Finding the pressure that gives HgS (P3_221) a wanted width of the top valence band

Our aim is to tune the pressure until the width of the top valence band of HgS (P3_221) equals 1.05 eV within 0.01 eV, with every step computed using PBEsol in the unnamed plane-wave code. A run is possible at each of 0, 0.3, 0.7, 3 and 5 GPa, and these are the only settings we can use.

We begin at 5 GPa, where the calculation yields 1.10 eV. With the first setting at the end of the range giving a value that is too high, there is only one direction left in which to look. The search therefore continues with 3 GPa, which yields 1.07 eV. A straight line through the last two runs reaches the target at about 1.67 GPa. The nearest available setting is 0.7 GPa, and there the result is 1.01 eV. Although the target of 1.05 eV lies between the results for 0.7 GPa and 3 GPa, which are neighbours among the available settings, neither result is within the tolerance, so no setting meets the requirement. The nearest is 3 GPa, giving 1.07 eV. Interpolating linearly between the two suggests that the target would be reached at roughly 2.23 GPa.